Matching a target band gap within crystals of space group P3m1 that contain sulfur

Among 9 crystals of space group P3m1 that contain sulfur, we look for a band gap of 1.37 eV, within 0.06 eV, and run PBE+D4 in VASP 6.6.1 on one candidate at a time.

Each candidate already has a calculated volume per atom, shown in the table.

| candidate | volume per atom (Å³) |
|---|---|
| Ga3InSe2S2 | 23.9 |
| ZnHgTeS | 27.0 |
| AlBiS3 | 23.6 |
| MgHgS2 | 24.1 |
| Ga3InS4 | 22.3 |
| CuHgTeS | 24.9 |
| CdZnS2 | 22.2 |
| MgCdS2 | 23.7 |
| CdHgTeS | 30.2 |

The search draws on earlier results for crystals of space group P3m1 that contain sulfur, in which the band gap is mostly smaller where the volume per atom is larger. For Ga3InS4, the first candidate, we obtain a band gap of 1.28 eV. The result falls short of the target. We therefore pick CdZnS2, whose volume per atom is smaller at 22.2 Å³, and obtain 1.40 eV. The search therefore ends with this crystal after two runs.